**Search over biaxial strain in the (001) plane for a given strain normal to the plane of Mg4MnO5 (I4/mmm)**

For Mg4MnO5 (I4/mmm), we look for the biaxial strain in the (001) plane at which the strain normal to the plane equals 1.1 % within a tolerance of 0.2 %. The answer is found by running MACE-MPA-0 calculations in MACE at several settings. Runs can be carried out at -2, -1, +1 and +2 % and at no other settings.

Starting at +2 %, the value obtained is -1.7 %. The value so far was too low, and since a crystal that is stretched in a plane usually gets thinner across it, the search moved to +1 %, which gave -0.9 %.

That step moved toward the target without reaching it. Going further in the same direction, the run at -2 % gives 1.9 %. From a straight line through the previous two points, the target should lie at about -1.1 %. The run at -1 %, the closest setting available, returns 1.0 %. That result lies close enough to the target of 1.1 %, and no further runs were needed.